**Which of the crystals of the ReO3 type has the lattice parameter a we want**

Calculations with PBE in VASP, made one candidate at a time, are used to find which of 8 crystals of the ReO3 type reaches a lattice parameter a of 4.1761 Å, within 0.0500 Å. The mean atomic mass of each candidate is already known, and is listed below.

| candidate | mean atomic mass (u) |
|---|---|
| AsH3 | 19.49 |
| GaAs3 | 73.62 |
| B3As | 26.84 |
| Bi3O | 160.73 |
| Al3Cl | 29.10 |
| La3Hf | 148.81 |
| ZnBi3 | 173.08 |
| TaC3 | 54.25 |

For crystals of the ReO3 type, past results indicate that the mean atomic mass and the lattice parameter a tend to rise together. A higher mean atomic mass therefore points to a larger lattice parameter a, which informs the next choice.

1. The first candidate is La3Hf, with a lattice parameter a of 5.9082 Å.
2. Since the value is above the target, a crystal with a lower mean atomic mass comes next. B3As, whose mean atomic mass is 26.84 u, yields 4.1753 Å.

With that result, the search has found its crystal, after two runs.